Using PET-OMat-S in UPET, we calculate the Young's modulus of 12 crystals that contain tantalum one by one until one reaches 206 GPa within 10 GPa. The volume per atom of each candidate is known from earlier calculations:

| candidate | structure | volume per atom (Å³) |
|---|---|---|
| TiTaCo6 | P4/mmm | 11.722 |
| TaNbVC2N | Pm | 11.248 |
| TaNbC | P3m1 | 14.134 |
| TaNbSi2 | Pmmm | 15.931 |
| HfTaWC3 | I4mm | 11.345 |
| TaVCN | P3m1 | 10.120 |
| Ta2WMoC4 | Amm2 | 11.004 |
| Ta2NbCrP4 | Pmn2_1 | 15.234 |
| TiTaRe2 | P4mm | 15.937 |
| TiTa2MoO8 | Imm2 | 11.961 |
| TaNb2VN4 | R3m | 10.563 |
| TaCoSn | half-Heusler | 17.670 |

Earlier results show that for crystals that contain tantalum the volume per atom and the Young's modulus mostly move in opposite directions: a larger volume per atom, a lower Young's modulus. The choice follows this rule.

Starting with TiTaCo6, we obtain a Young's modulus of 272 GPa. Since the value is too high, we pick TiTa2MoO8, whose volume per atom is larger at 11.961 Å³. The result is 223 GPa. This is too high, so next is a crystal with a larger volume per atom: TaNbC, with 14.134 Å³. It gives 262 GPa. TaNbC breaks the rule of thumb, moving the result away from the target. So volume per atom is not all that counts, and the search goes on. Since the value is too high, we pick TaNbSi2, whose volume per atom is larger at 15.931 Å³. The result is 198 GPa. This crystal fits the target within tolerance, so the search stops here.